The question is which of 11 crystals of space group Fm-3m reaches a volume per atom of 35.78 Å³, give or take 1.00 Å³. Each candidate gets its own MACE-MPA-0+D3(BJ) calculation in MACE. What we do know up front is the mean atomic mass of every candidate:

| candidate | mean atomic mass (u) |
|---|---|
| K2CuBiCl6 | 56 |
| Cs2SnBr6 | 96 |
| Ba2ScTaO6 | 60 |
| Cs3BiCl6 | 82 |
| Cs2GeI6 | 122 |
| Ba2ZrHfO6 | 64 |
| Sr2NbAlO6 | 39 |
| Sr2TiMnO6 | 37 |
| Cs2NaFeF6 | 46 |
| Rb2TeBr6 | 86 |
| RbLiTa2O6 | 55 |

Earlier results for crystals of space group Fm-3m show that those with a higher mean atomic mass mostly have a larger volume per atom. We can use that to guide the choice.

We start with Cs2NaFeF6, and its volume per atom comes out at 17.50 Å³. This is too low. A crystal with a higher mean atomic mass is next. This is Rb2TeBr6, with a mean atomic mass of 86 u. It gives 35.19 Å³. So this is the crystal we were looking for.